## Search among crystals that contain nitrogen for a target band gap

Target: a band gap of 3.33 eV, within 0.08 eV. Candidates: 10 crystals that contain nitrogen. Each is calculated in turn with r2SCAN0 in VASP. Before these calculations, all structures had been relaxed with PBEsol.

The table lists the mean atomic mass of all candidates, known beforehand.

```
candidate    structure  mean atomic mass (u)
Ge2SiN4           Imma                 32.77
ScAlB2N4            Pm                 18.70
YScAlN3           Imm2                 33.81
Y2ScGaN4          P2/m                 43.56
ScInN2            R-3m                 46.95
PtAsN            P2_13                 94.67
Y2InN3           P-3m1                 55.78
TiSi2GeN4O2         P1                 26.47
Y2ScInN4          P2/m                 49.20
PtN2              Pa-3                 74.36
```

For crystals that contain nitrogen, earlier results indicate that the band gap is mostly smaller where the mean atomic mass is higher. The search uses this to decide which candidate to try.

The first candidate is TiSi2GeN4O2. Its band gap is 5.26 eV.

Too high, so the search moves to a higher mean atomic mass. Y2InN3 has 55.78 u and gives 3.36 eV.

That matches 3.33 eV. Search done after two runs.